We looked for a crystal among 13 crystals that contain aluminium whose longitudinal speed of sound is 7.1 km/s, with a tolerance of 0.2 km/s. Each candidate was calculated in turn with PET-OMat-S in UPET 0.3.1. The table below lists the mean atomic mass of each candidate, which we already know.

```
candidate           structure  mean atomic mass (u)
Sc3Al3Ga2In3BN12           P3                 36.61
LaAl2             cubic Laves                 64.29
Al3NiCuRu                P3m1                 50.71
Al4GaInAs6               C222                 61.83
Al2GaAsN2                P3m1                 37.77
Ti4AlCN4                  R3m                 28.65
AlFe2Re               Heusler                 81.22
AlIn3N4                 P-43m                 53.43
TiTaAl9Mo                Fmm2                 47.30
Al3Ga3As2P4              Pmm2                 46.99
LaYAl4Rh6              P6/mmm                 79.43
Al3Cu2Sn                 Fmm2                 54.46
Al4InN5                  Immm                 29.28
```

Our choice was guided by earlier results for crystals that contain aluminium, where those with a higher mean atomic mass mostly have a lower longitudinal speed of sound.

The first candidate is LaYAl4Rh6, and its longitudinal speed of sound comes out as 5.5 km/s.

That falls short of the target. Moving to a lower mean atomic mass, we tried Al4GaInAs6 at 61.83 u, which gives 5.1 km/s.

The result for Al4GaInAs6 is further from the target than before, which the rule of thumb did not predict. The mean atomic mass is only part of the story, and the search goes on. As the result falls short of the target, the next candidate has a lower mean atomic mass. This is Al2GaAsN2, at 37.77 u, which gives 6.7 km/s.

The linear estimate from the last two results is a mean atomic mass of about 31.76 u. We chose Al4InN5, the nearest of those left at 29.28 u, and got 9.0 km/s.

A linear estimate based on the last two results gives a mean atomic mass of about 36.29 u. Of the remaining crystals, Sc3Al3Ga2In3BN12 is closest at 36.61 u, and its result is 7.1 km/s.

Since this is within the tolerance of the target, we can stop here.